Using r2SCAN in VASP 6.6.1, we looked for the strain along [0001] under uniaxial stress at which the volume per atom of AlBSbP (P3m1) equals 19.659 Å³ to within 0.020 Å³. Runs are only possible at the following settings: 0, +0.8, +1.6 and +2.4 %.

At +1.6 %, the first calculation yields 19.764 Å³. Our current value is too high. Physics points the way here: stretching a crystal usually gives it more volume. Following that, we moved to 0 % and obtained 19.528 Å³. Fitting a straight line through the two most recent results gives about +0.89 %, and the nearest setting, +0.8 %, yields 19.645 Å³. The result is within the tolerance, which completes the search after three runs.

Here is the full list of runs from this page, kept in the order we ran them.

| strain (%) | volume per atom (Å³) |
|---|---|
| 1.6 | 19.764 |
| 0 | 19.528 |
| 0.8 | 19.645 |